Using SevenNet and SevenNet-l3i5, the transverse speed of sound of 14 crystals that contain phosphorus is calculated one candidate at a time until a value of 1.96 km/s within 0.06 km/s is found.

Values of mean atomic mass, already known, are tabulated for the candidates below.

```
candidate          mean atomic mass (u)
Sr2NiCuP2 (P-6m2)                  59.9
AlIn2P2N (Imm2)                    55.4
In4As3P (Amm2)                     89.4
AlIn3As3P (Amm2)                   78.4
In3SbP2 (I-4m2)                    88.0
TaWMo2As2P2 (Pm)                   96.1
AlIn5P6 (Cm)                       65.6
Ba2AsPBr2 (P1)                     90.1
ScGaP2O8 (P-4)                     25.4
Sb2AsPO10 (C2)                     36.4
Lu3In2P5 (C2/m)                    90.9
Ga2In4As5P (Cm)                    83.7
Al4AsP3 (Amm2)                     34.5
Al4SbP3 (Amm2)                     40.3
```

A trend is known from earlier results for crystals that contain phosphorus: a higher mean atomic mass mostly goes with a lower transverse speed of sound. It is applied here to guide the choice.

A value of 2.67 km/s is calculated for the first candidate, Sr2NiCuP2. With the result too high, Ba2AsPBr2 is calculated next, as its mean atomic mass of 90.1 u is higher. The value obtained is 1.55 km/s. A straight line through the last two results puts the target at a mean atomic mass of about 79.0 u. Of the remaining candidates, AlIn3As3P comes nearest (78.4 u) and gives 2.40 km/s. The last two results, joined by a straight line, point to a mean atomic mass of about 84.5 u. The candidate Ga2In4As5P, with 83.7 u, lies closest and gives 2.25 km/s. As the last value lies above the target, In4As3P, with a higher mean atomic mass of 89.4 u, follows. It yields 2.15 km/s. The search is closed without a match. A mean atomic mass between 89.4 u and 90.1 u is called for by the results and the search rule, but none of the untried candidates lies in that interval. The nearest value was found for In4As3P (2.15 km/s).